# Finding a given band gap among crystals that contain phosphorus

Search among 17 crystals that contain phosphorus for a band gap of 1.220 eV (tolerance 0.060 eV). Each candidate run separately, r2SCAN+D3(BJ) in VASP. Input structures: relaxed with PBEsol.

Listed below: candidates and mean atomic mass (known beforehand).

| candidate | mean atomic mass (u) |
|---|---|
| Al3AsP2 (P3m1) | 36.30 |
| In3PN2 (P3m1) | 67.24 |
| Al3SbAsP (P3m1) | 51.43 |
| AlGa2PN2 (P3m1) | 37.57 |
| ZnGeAsP (I2_12_12_1) | 60.98 |
| In3SbP2 (Imm2) | 88.03 |
| In3AsP2 (P3m1) | 80.22 |
| In4SbAs2P (Pm) | 95.23 |
| ZnGeAsP (P-4) | 60.98 |
| Al2In4Sb4PN (P-4m2) | 87.11 |
| ZnGeP2 (I-42d) | 49.99 |
| Al3Ga3Sb2As2P2 (Pm) | 62.12 |
| AlInSbP (P3m1) | 73.63 |
| Al2In2Bi2AsP (Cmm2) | 100.93 |
| AlGa3In4As4P4 (P1) | 69.94 |
| In2AsP (R3m) | 83.88 |
| ZnCd5BiAsP2 (Amm2) | 97.33 |

Earlier results for crystals that contain phosphorus show that a higher mean atomic mass mostly goes with a smaller band gap. This guides the choice of candidates here.

Run 1, Al2In2Bi2AsP: band gap 0.000 eV. Below target, so lower mean atomic mass next: ZnGeAsP (I2_12_12_1), mean atomic mass 60.98 u, gives 1.197 eV. This crystal fits. No further candidates checked.